# Targeting a given ionisation energy within sheets that contain antimony

Which of 12 sheets that contain antimony has an ionisation energy of 5.311 eV within 0.050 eV? To answer this, the ionisation energy was calculated candidate by candidate using optB88-vdW in CP2K.

Values of the mean nearest-neighbour distance from earlier calculations are collected below for all candidates.

| candidate | form | mean nearest-neighbour distance (Å) |
|---|---|---|
| Bi5SbSe9 | single layer | 2.913 |
| CdSnSb2S6 | single layer | 2.489 |
| BiSb3S6 | single layer | 2.680 |
| BiSb5Se9 | single layer | 2.882 |
| BiSbBr6 | single layer | 2.883 |
| Sb2Te3 | single layer | 3.094 |
| Sb2S3 | 3 layers | 2.766 |
| BiSbTe2Se | single layer | 3.070 |
| BiSb3Te6 | single layer | 3.076 |
| Sb2Se3 | turned 180°, Se over a deeper Se | 2.883 |
| Bi2Sb4Se9 | single layer | 2.881 |
| BiSb3Se6 | single layer | 2.856 |

Earlier results for sheets that contain antimony show that those with a larger mean nearest-neighbour distance mostly have a lower ionisation energy. This trend guided the choice of candidates.

First, BiSb3S6 was calculated. The result is 6.460 eV.

The result is too high. The next candidate, BiSbBr6, has a larger mean nearest-neighbour distance (2.883 Å) and gives 7.264 eV.

Against the rule of thumb, BiSbBr6 lies further from the target. Other factors than the mean nearest-neighbour distance evidently matter. The search continues. Since the value exceeds the target, BiSb3Te6 was taken next because of its larger mean nearest-neighbour distance of 3.076 Å. The result is 5.314 eV.

This crystal is the one sought, and the search ends after three runs.